The goal was to find, among 8 crystals of space group R-3, a crystal with a minimum direct gap of 3.029 eV, give or take 0.100 eV. Candidates were calculated one by one with LDA (VWN) in FLEUR. Before these calculations, the crystal structures had been relaxed with r2SCAN.

Each candidate's mean atomic mass was already available and is listed below.

```
candidate	mean atomic mass (u)
BiSbO3	75.75
NaAsF6	26.49
NaBiF6	43.24
Al3InO6	29.18
NaSbF6	32.34
AlInO3	37.96
HfCdO3	67.78
La2MgSiO6	42.62
```

Earlier results for crystals of space group R-3 showed that those with a higher mean atomic mass mostly had a smaller minimum direct gap, and this guided the choice.

1. NaSbF6 was calculated first. Its minimum direct gap came to 5.203 eV.
2. With the result too high, the next pick was HfCdO3, whose mean atomic mass was higher at 67.78 u. It gave 3.005 eV.

This crystal met the target, and the search ended there.